Finding a crystal with a set volume per atom among crystals that contain tin

The target is a volume per atom of 10.819 Å³, within 0.400 Å³. The candidates are 8 crystals that contain tin. Each run uses PBEsol in GPAW 26.7.0 on one candidate.

The following table gives the mean atomic mass of each candidate, known beforehand.

| candidate | structure | mean atomic mass (u) |
|---|---|---|
| LuAuSn | P6_3mc | 163.55 |
| HfTiSn2O8 | I-42m | 49.31 |
| Ni3CuAg2Sn2 | Pm | 86.60 |
| Ni4CuAuSn2 | R-3m | 91.59 |
| Sr2TiSnO6 | Amm2 | 43.78 |
| AuPdSn8 | C222 | 125.31 |
| InAu9Sn2 | P-6m2 | 177.08 |
| NbSnO4 | Cmmm | 45.94 |

For crystals that contain tin, earlier results link mean atomic mass and volume per atom. A higher value of one mostly comes with a higher value of the other. The choice of candidates follows this.

Candidate 1 is Ni4CuAuSn2, with a volume per atom of 13.573 Å³. Too high a value calls for a lower mean atomic mass. The next candidate is HfTiSn2O8, at 49.31 u. The result is 10.936 Å³. This value is close enough to the target. No further crystal is checked.